This record addresses the following question: at which biaxial strain in the (001) plane does the mean nearest-neighbour distance of Fe8Co7Ni (P4/mmm) reach 2.4705 Å, within 0.0005 Å? The answer is determined by calculations with MEAM in LAMMPS. Calculations are available only at the following settings: -1, 0, +1 and +2 %.

Starting at -1 %, the value obtained is 2.4690 Å. As stretching a crystal usually moves its atoms apart, and the value obtained so far was too low, the search continued with +1 %. The result was 2.4754 Å. Between -1 % and +1 % the result passes the target. The intermediate setting 0 % is therefore tried, giving 2.4715 Å. For this entry no available setting is accepted. The target, 2.4705 Å, falls between the results at -1 % and 0 %, two neighbouring settings, and neither is within the tolerance. The closest value, 2.4715 Å, comes from 0 %. On a straight line between the two results the target corresponds to about -0.4 %.